Dependence of the strain normal to the plane of NbFeO4 (Cmmm) on biaxial strain in the (001) plane

At which biaxial strain in the (001) plane does the strain normal to the plane of NbFeO4 (Cmmm) come to 0.592 %, within 0.100 %? We answer this with PBEsol calculations in Quantum ESPRESSO 7.5. Calculations are available only at -2, -1, +1 and +2 %.

At +2 %, the first calculation yields −1.110 %. It is known that a crystal that is stretched in a plane usually gets thinner across it. As the result was too low, the search moved to +1 % and obtained −0.578 %.

A straight line through the last two runs reaches the target at about −1.2 %. The nearest available setting, −1 %, gives 0.650 %. This value falls within the tolerance, and no further runs are needed.